The aim was to find which of 11 crystals that contain nitrogen has a band gap of 1.5 eV, within 0.2 eV. Candidates were calculated one after another using r2SCAN in the unnamed code.

The candidates and their known mean atomic mass are listed below.

```
candidate,structure,mean atomic mass (u)
GaN,wurtzite,42
AgNO3,R3c,34
Cu3N,ReO3 type,51
LaN,wurtzite,76
Si5CN8,Pm,19
TaN,zinc blende,97
Ga3AlN4,Cmc2_1,37
CdSiN2,P-4m2,42
BN,P3m1,12
ScAl3N4,Cm,23
Si3N4,Fd-3m,20
```

Earlier results for crystals that contain nitrogen show that those with a higher mean atomic mass mostly have a smaller band gap. This trend guides the choice of candidates.

We started with BN, which gave 5.7 eV. The value was too high. The next candidate, LaN, has a higher mean atomic mass of 76 u, and it gave 1.4 eV. It is therefore the crystal that was looked for. The search required two runs.